## Search over share of In replaced by Al for a chosen band gap of GaIn2As3 (Imm2)

The target was a band gap of 1.3 eV for GaIn2As3 (Imm2), within 0.1 eV, reached by varying the share of In replaced by Al. The calculations used PBEsol in GPAW. Runs were possible only at 0, 25, 50, 75 and 100 %.

Run 1 was made at 75 % and gave 0.9 eV. One run below the target left the direction open, so the next was made at 50 %. It gave 0.6 eV. The last step went the wrong way, so the next run was at 100 %, on the other side. It gave 1.3 eV. The result fell inside the tolerance, so no further runs were made. The search took three runs.